# Which of the crystals that contain oxygen has the wanted volume per atom

Using PBEsol+D4 in GPAW 26.7.0, we calculate the volume per atom of 11 crystals that contain oxygen one by one until one reaches 12.58 Å³, within 0.40 Å³.

The mean atomic mass of each candidate is already known and is listed in the table below.

```
candidate         structure  mean atomic mass (u)
KAlO3      cubic perovskite                    23
CoO               rock salt                    37
TiO                   Pm-3m                    32
SiO2                 P6_422                    20
BiO                     R3m                   112
HfPbO3     cubic perovskite                    87
NiO               rock salt                    37
BaTiO3                 P4mm                    47
PbZrO3     cubic perovskite                    69
MgO2                   R-3m                    19
PbO                  P4/nmm                   112
```

Within crystals that contain oxygen, the volume per atom has mostly been larger where the mean atomic mass is higher, according to earlier results. This rule, limited to crystals that contain oxygen, steers the choice of candidates. The search starts with MgO2, which gives 9.95 Å³. The result falls short, and the next choice is BaTiO3, whose mean atomic mass of 47 u is higher. It yields 12.58 Å³. BaTiO3 meets the target with 12.58 Å³, after two runs.